Question: what strain along [11-20] under uniaxial stress gives TiSi3C4 (P3m1) a minimum direct gap of 0.954 eV, within 0.007 eV? Runs at several settings with LDA in VASP 6.6.1 answer it. The available settings are -4.5, -3, -1.5 and 0 %. Runs at other values are not possible.

The first run, at 0 %, gives 1.046 eV. Next run: -3 %, which gives 0.971 eV. It was chosen because the first run used a setting at one end of the range and gave too high a value, so all remaining candidates lie on one side. The direction was right but the step too small. A run at -4.5 % gives 0.938 eV. Since -4.5 % and -3 % are adjacent settings and the target 0.954 eV lies between their results, the search cannot go further. Neither result is within the tolerance. The closer is -4.5 %, giving 0.938 eV. A linear estimate between the two places the target at roughly -3.8 %.